# Target lattice parameter a for WMo3Se2S6 (Cm): search over pressure

For WMo3Se2S6 (Cm), the pressure giving a lattice parameter a of 25.366 Å within 0.100 Å is located by calculations with r2SCAN+D3(BJ) in VASP 6.6.1. Runs can be performed at 0, 1.5, 3 and 6 GPa, and at no other setting.

A first calculation at 3 GPa gives 24.826 Å. It is known that pressure usually shortens the lattice parameters. As the value was too low, the search moved to 0 GPa, and the result was 25.689 Å.

A straight line through the last two runs reaches the target at about 1.1 GPa. The nearest available setting is 1.5 GPa, which gives 25.181 Å. The search ends without a match. The settings 0 GPa and 1.5 GPa are adjacent, and their results bracket the target of 25.366 Å, yet both fall outside the tolerance. The closest result, 25.181 Å, belongs to 1.5 GPa. A straight line between the two results meets the target at approximately 1.0 GPa.